**Identification of a crystal with a specified minimum direct gap among sheets that contain sulfur**

A crystal with a minimum direct gap of 1.235 eV, within a tolerance of 0.050 eV, is sought among 13 sheets that contain sulfur. Calculations are performed one crystal at a time, with PBE+D3(BJ) in the unnamed plane-wave code. The mean nearest-neighbour distance of each candidate is known from earlier calculations and is listed below.

| candidate | form | mean nearest-neighbour distance (Å) |
|---|---|---|
| Hf4Se3S5 | 3 layers | 2.5682 |
| WMoSe3S | 3 layers | 2.4685 |
| AsPS3 | 2 layers | 2.1690 |
| Bi4SeS5 | 2 layers | 2.7851 |
| ZrHfSn2S8 | single layer | 2.5393 |
| Nb2SeS3Br4 | 2 layers | 2.4292 |
| Hf4PtSe2S8 | 2 layers | 2.5133 |
| WS2 | turned 180°, S over S | 2.4093 |
| W2SeS3 | single layer | 2.4289 |
| SnSeS | 5 layers | 2.6374 |
| Hf2Se3S | 3 layers | 2.6133 |
| Hf3Se2S4 | single layer | 2.5658 |
| In2SeS | 3 layers | 2.5978 |

Earlier results for sheets that contain sulfur show that those with a larger mean nearest-neighbour distance mostly have a smaller minimum direct gap. This is used to guide the choice of candidates.

The search begins with Bi4SeS5, giving 0.626 eV.

To bring the value up, the next pick had a smaller mean nearest-neighbour distance. It was Hf2Se3S, whose mean nearest-neighbour distance was 2.6133 Å, and the result was 0.487 eV.

This step, with Hf2Se3S, went the wrong way despite the rule of thumb, and the mean nearest-neighbour distance alone clearly does not settle the matter. The search is continued. Being below the target, the result points to a smaller mean nearest-neighbour distance. For W2SeS3 (mean nearest-neighbour distance 2.4289 Å), the calculation gave 1.820 eV.

Joining the last two results by a straight line, the target corresponds to a mean nearest-neighbour distance of approximately 2.5098 Å. The calculation for Hf4PtSe2S8, the nearest remaining candidate at 2.5133 Å, gave 0.771 eV.

A straight line through the last two results put the target at a mean nearest-neighbour distance of about 2.4760 Å. Of the remaining candidates, WMoSe3S came nearest (2.4685 Å) and gave 0.932 eV.

As the last result is too low, Nb2SeS3Br4, with a smaller mean nearest-neighbour distance (2.4292 Å), was calculated next and gave 1.251 eV.

A suitable crystal has been found in Nb2SeS3Br4, with 1.251 eV, after six runs in total.